Calculations with PET-MAD-S 1.6+D3(BJ), carried out in UPET 0.3.1, are used to find the share of Te replaced by Se that brings the lattice parameter c of CdTe (wurtzite) to 7.44 Å, within 0.03 Å. Runs exist for 0, 25, 62.5, 87.5 and 100 % only.

The search begins at 100 %, with a result of 7.04 Å. Too low a value at the very first setting, which lies at one end of the range, leaves settings on one side only. Of these, 62.5 % is tried next and gives 7.25 Å. The last two runs, joined by a straight line, point to roughly 29 %. 25 % is the closest setting available and yields 7.44 Å. The search is complete after three runs, since the result lies within the tolerance.